**Which of the crystals of three elements has the wanted effective electron mass**

This search runs through 10 crystals of three elements, one calculation at a time, until one has an effective electron mass of 0.478 mₑ, within 0.010 mₑ. All calculations use rev-vdW-DF2 in VASP. Previous calculations have established the band gap of every candidate. These values are collected in the following table.

```
candidate,structure,band gap (eV)
W2Te3Se,P3m1,0.724
Ga2InN3,P6_3/mcm,0.671
PtSnS4,C2/m,0.690
LaScO3,P-6m2,1.475
Sn2H2Se,C2/m,0.495
Ca3SnCl8,P3m1,2.543
H2SO3,P1,5.239
Hf3Si3N8,R-3m,1.376
MgPbO2,Amm2,0.772
W3MoTe8,P-6m2,0.750
```

Among crystals of three elements, a larger band gap has mostly gone together with a larger effective electron mass in earlier results, and the search makes use of this.

The calculation for Ga2InN3, the first candidate, gives 0.132 mₑ. Since the value falls short, the search moves to Ca3SnCl8, whose band gap of 2.543 eV is larger. It gives 0.619 mₑ. A linear estimate from the two latest results suggests a band gap of roughly 2.001 eV. Among those not yet tried, LaScO3 is nearest, with 1.475 eV. Its result is 0.554 mₑ. The last result lies above the target, which calls for a smaller band gap. The candidate MgPbO2, at 0.772 eV, yields 0.415 mₑ. Joining the last two results with a straight line points to a band gap near 1.091 eV. The closest remaining candidate is Hf3Si3N8, at 1.376 eV, which yields 0.496 mₑ. That is where the search ends without a match. Judging by the results so far and the rule that guided the search, the crystal we are after should have a band gap between 0.772 eV and 1.376 eV, yet none of the candidates not yet tried falls in that range. The closest result, 0.496 mₑ, came from Hf3Si3N8.